The aim was to find which of 14 crystals that contain oxygen has a transverse speed of sound of 4.129 km/s, within 0.100 km/s. Candidates were calculated one after another using r2SCAN in the unnamed plane-wave code.

The volume per atom of each candidate is known from earlier calculations and is listed below.

| candidate | volume per atom (Å³) |
|---|---|
| LuGaIn2O6 (P-6m2) | 12.772 |
| Li2NbVO6 (R-3) | 9.826 |
| ZnCdPbO4 (Pmma) | 13.544 |
| SrSn2PbO6 (P4/mmm) | 13.461 |
| GaCuO2 (P6_3/mmc) | 10.887 |
| MoO3 (P4/nmm) | 14.215 |
| MgTiO3 (R-3) | 10.232 |
| Ba2Fe2H2Se2O (I4/mmm) | 18.954 |
| LiTa2AgO6 (R32) | 11.476 |
| Cd2SeO (P-4m2) | 21.248 |
| MgZn2O3 (P6_3mc) | 11.812 |
| CaMg2Hg3O6 (C2/m) | 14.512 |
| MgCr2O4 (I4_1/amd) | 10.330 |
| K2TaSbO6 (Fm-3m) | 12.548 |

Earlier results for crystals that contain oxygen show that those with a larger volume per atom mostly have a lower transverse speed of sound. This trend guides the choice of candidates.

For the first candidate, MgTiO3, the transverse speed of sound came out as 4.940 km/s. With the result above the target, we turned to LuGaIn2O6, whose volume per atom of 12.772 Å³ is larger. It yielded 2.837 km/s. From the last two results, a linear estimate puts the target at a volume per atom of roughly 11.212 Å³. Among those left, LiTa2AgO6 is nearest with 11.476 Å³. It yielded 3.124 km/s. The value was too low. The next candidate, MgCr2O4, has a smaller volume per atom of 10.330 Å³, and it gave 4.134 km/s. It is therefore the crystal that was looked for. The search required four runs.